The question is at which biaxial strain in the (001) plane the minimum direct gap of Al4As3P (Amm2) reaches 2.12 eV, within 0.01 eV. I answer it with mBJ calculations in VASP. For the structures, I used those obtained earlier by relaxation with PBE. The protocol allows runs at 0, +0.75, +1.5 and +2.25 % and at no other settings.

Run 1 is at +1.5 %. It gives 2.04 eV. With the value below the target and only one run done, I probe at +2.25 %. The result is 1.96 eV. A straight line through the last two runs reaches the target at about +0.75 %. The nearest available setting is +0.75 %, which gives 2.12 eV. With this the target is met, and I close the search after three runs.

The following table records each of the runs above, in the order in which they were made.

| strain (%) | minimum direct gap (eV) |
|---|---|
| 1.5 | 2.04 |
| 2.25 | 1.96 |
| 0.75 | 2.12 |